The question here is which of 12 crystals of space group P-42m has a density of 4.56 g/cm³, within 0.30 g/cm³. We calculate the density for one candidate at a time with PBE in VASP.

The mean atomic mass is already known for every candidate, as listed below.

| candidate | mean atomic mass (u) |
|---|---|
| Zr2HfSe4 | 97 |
| Hf4H3 | 102 |
| B3As4 | 47 |
| FePb2O4 | 76 |
| TiCuF4 | 31 |
| HfSi2B4 | 40 |
| Hf4O3 | 109 |
| Hf4F3 | 110 |
| Be3Te4 | 77 |
| Be8H | 8 |
| Y4F3 | 59 |
| ZnBe2Te5 | 90 |

To choose among the candidates, we lean on earlier results for crystals of space group P-42m. In those, a higher mean atomic mass mostly came with a higher density. The first candidate, Hf4F3, gives 10.60 g/cm³. The result is above the target, so we move to a lower mean atomic mass and try B3As4, at 47 u. It gives 4.73 g/cm³. The result falls inside the tolerance, so this crystal is the one we were after.